At which number of layers does the band gap of PbO (P4/nmm) come to 2.3 eV, within 0.1 eV? Calculations with r2SCAN+rVV10 in VASP are used to answer this. The structures used had previously been relaxed with rev-vdW-DF2. Calculations are available only at the following settings: 1, 2, 3 and 5 layers.

A first calculation at 5 layers gives 1.7 eV. The first run was made at a setting at one end of the range, and its value was too low, so only settings on one side remain. The next run therefore uses 2 layers, which gives 2.3 eV. The result agrees with the target of 2.3 eV within the tolerance, so the search stops here.